# Crystals with the cubic perovskite structure screened for a prescribed electronic permittivity

An electronic permittivity of 3.86, within 0.10, is the target of this search among 8 crystals with the cubic perovskite structure. For each candidate, the electronic permittivity is obtained from a separate LDA calculation in VASP 6.6.1. Earlier calculations provide the minimum direct gap for each candidate. These values are collected below.

```
candidate  minimum direct gap (eV)
CsCdF3                        4.56
SiPbO3                        3.05
BaLiH3                        2.41
SrTiO3                        2.14
YAlO3                         3.39
TiGeO3                        2.10
BaZrO3                        3.30
SrZrO3                        3.52
```

Among crystals with the cubic perovskite structure, earlier results show that the electronic permittivity is mostly lower where the minimum direct gap is larger. The candidates are chosen with this in mind.

The calculation of BaZrO3 is carried out first and gives 4.93.

This result is above the target, so a crystal with a larger minimum direct gap is taken next: YAlO3, whose minimum direct gap is 3.39 eV. It gives 4.64.

A larger minimum direct gap is sought in the next candidate because the last result lies above the target. This leads to SrZrO3, with 3.52 eV, which gives 4.63.

The last result exceeds the target. A candidate with a larger minimum direct gap is therefore calculated: CsCdF3 (4.56 eV), which yields 2.75.

The search was concluded without a match after four runs. Based on the results obtained and the rule used to guide the search, the sought crystal is expected to have a minimum direct gap between 3.52 eV and 4.56 eV, but none of the untried candidates falls within this range. The closest result was obtained for SrZrO3, with 4.63.